The target is a volume per atom of 28.4 Å³ with a tolerance of 0.4 Å³, among 10 crystals of space group I-42d. Calculations use AM05 in VASP 6.6.1, one candidate at a time.

The candidates and their known mean atomic masses:

```
candidate	mean atomic mass (u)
ZnGeP2	50
LiAlS2	25
ScCuS2	43
GaAgTe2	108
CdSnAs2	95
CdSiAs2	73
CdPbAs2	117
KGaTe2	91
CdGeAs2	84
CuBiS2	84
```

Earlier calculations on crystals of space group I-42d show mean atomic masses and volumes per atom rising mostly together: a higher mean atomic mass tends to come with a larger volume per atom. The search relies on this.

The first candidate is ScCuS2, with a volume per atom of 20.4 Å³. This is too low, so the next candidate has a higher mean atomic mass: CdGeAs2, at 84 u. It gives 25.3 Å³. A straight line through the last two results puts the target at a mean atomic mass of about 110 u. Of the remaining candidates, GaAgTe2 comes nearest (108 u) and gives 30.1 Å³. A linear estimate from the last two results places the target near a mean atomic mass of 99 u. The closest candidate left is CdSnAs2, at 95 u, which yields 28.2 Å³. That matches the target of 28.4 Å³, and the search among the crystals stops here.